Task: find which of 11 crystals of three elements has a minimum direct gap of 3.79 eV, within 0.20 eV. The minimum direct gap is calculated for one candidate at a time with HSEsol in VASP 6.6.1. The structures were relaxed beforehand with PBEsol. Each candidate is listed with its known mean atomic mass:

```
candidate,structure,mean atomic mass (u)
AgBiSe2,R-3m,118.70
Si2N2O,Cmc2_1,20.04
AlIn3Sb4,P3m1,107.31
Mg3AsP,Pmm2,35.76
ScAlN2,R-3m,24.99
ZnCdTe2,P3m1,108.25
MgHgS2,P-4m2,72.25
GaBO3,R-3c,25.71
Mg6Te5Se,Cm,71.90
Ga2InAs3,P3m1,79.84
LaNbO4,Cmmm,49.30
```

For crystals of three elements, the minimum direct gap is mostly smaller where the mean atomic mass is higher, according to earlier results. The next candidate is chosen on this basis. Starting with Si2N2O, the result is 6.47 eV. Since the value is too high, the next candidate is Mg6Te5Se, whose mean atomic mass is higher (71.90 u). Result: 2.99 eV. A straight line through the last two results puts the target at a mean atomic mass of about 59.98 u. Of the remaining candidates, LaNbO4 comes nearest (49.30 u) and gives 3.91 eV. This crystal is the match, found after three runs.